The target is a density of 6.603 g/cm³ for La2AlFeO6 (P4/mmm), with a tolerance of 0.010 g/cm³. The pressure is varied, and each setting is calculated with MACE-MPA-0 in MACE. Only the values 0, 1.5, 3, 4.5 and 6 GPa can be sampled in the calculations.

The first run, at 0 GPa, gives 6.499 g/cm³. The value so far is too low. We know that pressure raises the density. The next run therefore used 1.5 GPa. It gave 6.553 g/cm³.

A linear estimate from the last two runs puts the target near 2.9 GPa. The closest setting is 3 GPa. It gives 6.605 g/cm³. This meets the target of 6.603 g/cm³ within the tolerance. The search ends.